### Among crystals of space group Cmc2_1: finding a crystal with a given band gap

The question was which of 13 crystals of space group Cmc2_1 had a band gap of 0.44 eV, within 0.10 eV. We calculated the band gap one candidate at a time, with PBE in GPAW 26.7.0. The table shows the formation energy of the candidates, as found in earlier calculations.

| candidate | formation energy (eV/atom) |
|---|---|
| PdPt2Se3 | -0.15 |
| Cs2Se3 | -0.84 |
| K2S3 | -0.81 |
| HfGeTe4 | -0.47 |
| Si3GeC2 | 0.17 |
| WP2 | -0.40 |
| TaBiO4 | -2.20 |
| Cs2Te3 | -0.76 |
| ScTaO4 | -3.05 |
| MgZnCdO3 | -1.67 |
| PdPt2Te3 | -0.26 |
| PdPt2S3 | -0.16 |
| Co3Ru | 0.11 |

For crystals of space group Cmc2_1, earlier data linked formation energy and band gap. A higher formation energy mostly came with a smaller band gap. That guided which candidate we tried. Si3GeC2 was calculated first. The band gap was 0.00 eV. The result was below the target. We chose PdPt2Te3, whose formation energy was lower at -0.26 eV/atom. It gave 0.00 eV. That was too low. So a crystal with a lower formation energy came next: Cs2Te3, with -0.76 eV/atom. It gave 0.53 eV. That was within the tolerance, so this crystal was the one sought. No more crystals were tried.